Search among 11 crystals of space group Cm for a maximum zone-centre phonon frequency without LO shift of 827 cm⁻¹ within 20 cm⁻¹, calculating one candidate at a time with PET-MAD-S 1.6 in UPET 0.3.1.

From earlier calculations, the candidates have the following mean nearest-neighbour distances.

| candidate | mean nearest-neighbour distance (Å) |
|---|---|
| ZrHf2TiN4 | 2.21 |
| TiW2MoSi5 | 2.59 |
| YAl3Ga2N6 | 1.92 |
| AlGa2P2N | 2.08 |
| ZnCd5TeSe5 | 2.61 |
| Ge2Bi2Te5 | 2.86 |
| Si4Ge5Sn2C | 2.31 |
| VW2Si3Ge3 | 2.59 |
| Ga2SnPbAs2P2 | 2.54 |
| ZnCd2Te3 | 2.73 |
| CaMg2CdS4 | 2.49 |

Among crystals of space group Cm, a larger mean nearest-neighbour distance has mostly gone with a lower maximum zone-centre phonon frequency without LO shift in earlier results. The choice follows this.

Beginning with VW2Si3Ge3, the result is 418 cm⁻¹. The result is too low, so YAl3Ga2N6 follows, its mean nearest-neighbour distance smaller at 1.92 Å. Result 818 cm⁻¹. This crystal meets the target of 827 cm⁻¹ within tolerance. Search ends.